**Which biaxial strain in the (001) plane gives the target mean nearest-neighbour distance in CoRhRu2 (Pmm2)**

At which biaxial strain in the (001) plane does the mean nearest-neighbour distance of CoRhRu2 (Pmm2) reach 2.5928 Å, to within 0.0009 Å? Calculations with PBEsol in VASP answer this. Calculations are limited to 0, +1, +2 and +3 %.

A first run is made at 0 %. It gives 2.5704 Å. So far the result is too low. It is known that stretching a crystal usually moves its atoms apart. The search therefore moves to +1 %, which gives 2.5852 Å.

That moved towards the target without reaching it, so the next run goes further, to +2 %. It gives 2.5933 Å. This is close enough, and the search ends.